# Finding a target density among crystals of space group Cmmm

Which of 14 crystals of space group Cmmm has a density of 9.74 g/cm³, within 0.20 g/cm³? The density is calculated for one candidate at a time, with PBE in VASP 6.6.1. The mean atomic mass of each candidate is already known:

```
candidate   mean atomic mass (u)
Hf2SiGeO8                   48.8
NbPSe4                      73.3
CoPd3Si8                    50.2
Al2CoCuRu2                  63.1
Zr3TiN4                     47.2
CaMgAl8Co2                  33.2
Fe14CoNi                    56.2
Nb3O8                       37.0
Al3Ni                       34.9
Co3Pd                       70.8
TaV3C4                      47.7
Sr3ZrSn2O9                  49.0
NbInS4                      56.0
Co3Ru                       69.5
```

Earlier results for crystals of space group Cmmm show a trend. Those with a higher mean atomic mass mostly have a higher density. This guides the choice. For Al3Ni, the first candidate, the calculation gives 4.06 g/cm³. Below target, so the search turns to a higher mean atomic mass. Co3Ru has 69.5 u and gives 9.85 g/cm³. With 9.85 g/cm³, Co3Ru meets the target. In total, two runs were made.